# Finding the biaxial strain in the (0001) plane that gives Si3Sn (R3m) a target volume per atom

At which biaxial strain in the (0001) plane does Si3Sn (R3m) attain a volume per atom of 23.90 Å³, within 0.08 Å³? PBEsol calculations in ABINIT address this. Runs are available at 0, +1.5, +3 and +4.5 % and at no intermediate values.

Initially, at 0 %, the value is 23.33 Å³. Because stretching a crystal usually gives it more volume, a result that is too low points to +1.5 % as the next setting. This run gives 23.88 Å³. The result agrees with the target of 23.90 Å³ within the tolerance, and the search is complete.